Searching crystals of space group Cm for a target minimum direct gap

LDA calculations in SIESTA 5.4.2, one candidate at a time, are used to find which of 8 crystals of space group Cm has a minimum direct gap of 0.979 eV to within 0.020 eV. The calculations used structures previously relaxed with r2SCAN+rVV10. The mean atomic mass is already known for every candidate:

| candidate | mean atomic mass (u) |
|---|---|
| Sn8TeSe7 | 102 |
| Sn3Sb6Te11Se | 122 |
| Mo4Te7Se | 113 |
| Sc6Sn3Te11Se | 100 |
| Sn3Bi6Te11Se | 147 |
| Sn8TeS7 | 81 |
| Al3B4N7 | 16 |
| WMoTe4 | 132 |

Earlier results for crystals of space group Cm show that those with a higher mean atomic mass mostly have a smaller minimum direct gap. This guides the choice of the next candidate.

Starting with Mo4Te7Se: 0.885 eV. Too low. Sc6Sn3Te11Se, whose mean atomic mass is 100 u, is lower in mean atomic mass and gives 0.721 eV. The rule of thumb fails for Sc6Sn3Te11Se: its result moved away from the target. So mean atomic mass is not the only factor. The search goes on. To bring the value up, Sn8TeS7 is chosen for its lower mean atomic mass (81 u). Result: 0.966 eV. The result is close enough to 0.979 eV, and the search ends with this crystal.